The in-plane stress of GaIn2BAs4 (I-4) should come to 1.6 GPa, within 0.2 GPa. I searched for the biaxial strain in the (100) plane that does this, using PET-OMat-S in UPET 0.3.1. The calculations can only be done at -2, -1, +1 and +2 %, so those are the values to pick from.

First I tried +2 %. The result was 1.9 GPa.

We are too high at this point. It is known that more stretching needs more tensile stress. That points to +1 %, which gives 1.0 GPa. Between +1 % and +2 % there is no other setting. The target of 1.6 GPa is between their results, yet neither is within the tolerance. So I stop here. The closest is +2 %, at 1.9 GPa. Interpolating gives about +1.7 %.